**Tuning the volume per atom of Al5As4P (R3m) by biaxial strain in the (0001) plane**

For Al5As4P (R3m), we look for the biaxial strain in the (0001) plane that gives a volume per atom of 22.64 Å³ within 0.03 Å³, using PET-OMat-S calculations in UPET 0.3.1. Runs are possible only at -1, -0.5, 0, +0.5 and +1 %, and the search therefore stays within this set.

The first run, at +0.5 %, gives 23.16 Å³. The current value is too high. Since stretching a crystal usually gives it more volume, the search moves to 0 %, which gives 22.99 Å³. From a linear estimate through the last two points, the target lies at about −1.03 %. At the nearest setting, −1 %, we find 22.64 Å³. This lies within the tolerance, and the search ends after three runs.